The task is to find the pressure at which Co2PI (P-6m2) has a density of 7.790 g/cm³, within 0.040 g/cm³. The runs use PBE in VASP 6.6.1. The setting must be one of 0, 5, 10 and 15 GPa, as no other runs are possible.

Run one is made at 0 GPa and gives 7.167 g/cm³. Known from physics: pressure raises the density. With the current value too low, the search moves to 10 GPa and obtains 7.769 g/cm³. That result is close enough to the target of 7.790 g/cm³, and the search stops after two runs.